**Pressure and the band gap of ScInO3 (C2/m)**

At which pressure does the band gap of ScInO3 (C2/m) equal 5.706 eV, within 0.020 eV? The question is answered by GLLB-SC calculations in GPAW. The structures used here had been relaxed previously with a separate method, PBEsol. Calculations can be carried out only at the following settings: 0, 2.5, 5 and 10 GPa.

Starting at 0 GPa, the calculation gives 5.501 eV. The value from the first run was too low, and that run already used an extreme setting. So the search can only go one way. 5 GPa comes next and gives 5.697 eV. The run at 5 GPa gives 5.697 eV, which meets the target. In total, two runs were made.